I search 11 crystals that contain silver for a mean nearest-neighbour distance of 2.601 Å, within 0.030 Å. Each candidate gets its own PET-OMat-S calculation in UPET.

I start from the known mean atomic mass of the candidates, listed here.

```
candidate,structure,mean atomic mass (u)
Ga3Ag3Sn2,Pmm2,96.3
Ga2Ag,P4/mmm,82.4
InAgAsCl,I2_12_12_1,83.3
AgAu,Fd-3m,152.4
Al2AgS4,I4/mmm,41.4
LiNb2AgO6,R32,39.7
LuInAg2,Heusler,126.4
CdAg2SiTe4,I-42m,108.3
AgW2,CdI2 type,158.5
Co2Cu4Ag,C2/m,68.6
GaIn3Ag3Au,Amm2,116.8
```

Earlier results for crystals that contain silver show that those with a higher mean atomic mass mostly have a larger mean nearest-neighbour distance, and I use that to guide the choice.

GaIn3Ag3Au goes first, at 2.928 Å. That is too high, so I take a crystal with a lower mean atomic mass next: Co2Cu4Ag, whose mean atomic mass is 68.6 u. It gives 2.470 Å. A linear estimate places the target at a mean atomic mass near 82.4 u. Among the remaining crystals, Ga2Ag with 82.4 u is closest. It gives 2.618 Å. This lies within the tolerance, so the search ends with this crystal after three runs.